For La2ScAlO6 (P4/mmm), a lattice parameter c of 3.969 Å is wanted, with a tolerance of 0.003 Å. The pressure is changed from run to run, and the lattice parameter c is calculated each time with SevenNet-l3i5 in SevenNet. Calculations can be run only at the following settings: 0, 2.5, 5, 7.5 and 10 GPa.

The first run is made at 0 GPa, and a value of 4.003 Å is obtained. A value that is too high has been obtained. As pressure usually shortens the lattice parameters, the next run is made at 2.5 GPa. This run yields 3.986 Å.

If a straight line is drawn through the last two results, the target is reached at about 5.0 GPa. The run is made at the nearest available setting, 5 GPa, and gives 3.969 Å. The required accuracy has been reached, and the search is finished with three runs.

The runs are collected in the following table in the order in which they were carried out.

| pressure (GPa) | c (Å) |
|---|---|
| 0 | 4.003 |
| 2.5 | 3.986 |
| 5 | 3.969 |